Goal: one of 8 crystals of space group Cmcm that contain germanium with a lattice parameter a of 4.30 Å, within 0.03 Å. Candidates are calculated singly with SevenNet-l3i5 in SevenNet.

The table below lists the mean atomic mass of each candidate, which is already known.

| candidate | mean atomic mass (u) |
|---|---|
| Hf3Co2Ge3 | 108.90 |
| ZnGe2O5 | 36.33 |
| FeCo3Ge | 61.05 |
| YAlGe | 62.84 |
| HfCo2SiGe | 79.41 |
| MgGe2O5 | 31.20 |
| LaTiGe2 | 83.01 |
| YGe | 80.77 |

Among crystals of space group Cmcm that contain germanium, a higher mean atomic mass has mostly gone with a larger lattice parameter a in earlier results, and this guides my choice.

The search begins with FeCo3Ge. Its lattice parameter a is 4.02 Å.

That is too low, so I take a crystal with a higher mean atomic mass next: YGe, whose mean atomic mass is 80.77 u. It gives 4.31 Å.

This crystal meets the target, and I end the search.